The task is to find the biaxial strain in the (11-20) plane that puts the maximum zone-centre phonon frequency without LO shift of ZnTe (P6_422) at 216.0 cm⁻¹, with a tolerance of 2.0 cm⁻¹. We calculate with PBEsol, using the unnamed code. The available settings are -2.4, -1.2, 0, +1.2 and +2.4 %. There are no runs at any other setting.

We start at 0 %. That gives 201.1 cm⁻¹. Too low, and one run alone gives no direction. At −1.2 % the result is 208.7 cm⁻¹. A straight line through the last two runs reaches the target at about −2.4 %. The nearest available setting is −2.4 %, which gives 215.9 cm⁻¹. This lies within the tolerance of the target, and the search is done.